At which pressure does W (bcc) reach an electron mean free path at 300 K of 18.48 nm, within 0.07 nm? We answer this with PBEsol calculations in the unnamed code. We can run at 0, 4, 8, 12 and 16 GPa only.

The first run, at 0 GPa, gives 17.08 nm. Because the first run already sat at one end of the range and came out too low, the search can only move to one side. With 8 GPa, the result is 17.95 nm.

Linearly, the last two runs point to about 12.9 GPa. Running at 12 GPa, the nearest available, yields 18.32 nm. The step went the right way but not far enough, so we go on to 16 GPa. It gives 18.66 nm. Neither 12 GPa nor 16 GPa, which are neighbours among the available settings, gives a result within the tolerance, although 18.48 nm lies between the two. Of these, 12 GPa is closer, with 18.32 nm. A linear estimate places the target near 13.9 GPa.

Each of the runs just described is listed below, in the order in which it was made.

```
pressure (GPa)  electron mean free path at 300 K (nm)
0                                               17.08
8                                               17.95
12                                              18.32
16                                              18.66
```